Looking through sheets that contain sulfur for a given ionisation energy

Among 9 sheets that contain sulfur, one is sought whose ionisation energy is 6.70 eV within 0.04 eV. Calculations with HSE06+D3(BJ) in VASP are run on one candidate after another. The crystal structures were relaxed beforehand with PBE+D3(BJ).

We have the band gap for all candidates from earlier calculations. They are listed here.

```
candidate                            form  band gap (eV)
Al2SeS                       single layer           2.87
Bi2S3                  parallel, S over S           1.56
SnSeS                            2 layers           1.48
InS                          single layer           2.84
GaS          turned 180°, S over a hollow           2.85
SnS2       turned 180°, S over a deeper S           2.29
Bi2Se2S              parallel, Se over Se           1.22
Sb4Se3S3                         2 layers           1.48
BiSbS3                           2 layers           1.07
```

Among sheets that contain sulfur, a larger band gap has mostly gone with a higher ionisation energy in earlier results. That guides the choice here.

First up is InS, with an ionisation energy of 6.95 eV. That is too high, so next is a crystal with a smaller band gap. This is Bi2S3, at 1.56 eV, and it gives 6.68 eV. Found it after two runs. The search ends.